This search looks among 14 crystals of three elements for one whose band gap is 3.8 eV within 0.2 eV, calculating candidates one by one with HSE06@PBE in GPAW. All structures had previously been relaxed with PBE, a different method from the one used for the properties. The table below gives the known mean atomic mass of each candidate.

| candidate | structure | mean atomic mass (u) |
|---|---|---|
| Cs2SnBr6 | Fm-3m | 95.99 |
| Al2GaN3 | Pm | 27.62 |
| BaSiN2 | Cmce | 48.36 |
| Al5AgS8 | F-43m | 35.66 |
| GaInN2 | Pmn2_1 | 53.14 |
| HgPbS2 | R3m | 117.98 |
| Si2CO6 | C222 | 18.24 |
| YAuO2 | P6_3/mmc | 79.47 |
| MgCd2O3 | Cm | 49.52 |
| HfZnO3 | R3c | 58.37 |
| AgNO3 | R3m | 33.97 |
| LiInBr2 | P4/mmm | 70.39 |
| Al4As3P | I-42m | 45.46 |
| InNO4 | P3_221 | 32.14 |

Among crystals of three elements, a higher mean atomic mass has mostly gone with a smaller band gap in earlier results, which helped direct the search.

We begin with Cs2SnBr6, which gives 2.5 eV. Since the result lies below the target, we turn to a crystal with a lower mean atomic mass, namely YAuO2 (79.47 u), which yields 3.5 eV. The straight line through the last two points reaches the target at a mean atomic mass near 74.51 u, and LiInBr2, whose mean atomic mass of 70.39 u is closest among those left, yields 1.7 eV. Against the rule of thumb, the step to LiInBr2 moved the result away from the target. The mean atomic mass is therefore not all that matters, and we carry on. To raise the result, we choose a crystal with a lower mean atomic mass, AgNO3 at 33.97 u, which gives 3.7 eV. Its value matches the target of 3.8 eV within the tolerance, so this crystal is the one the search was looking for.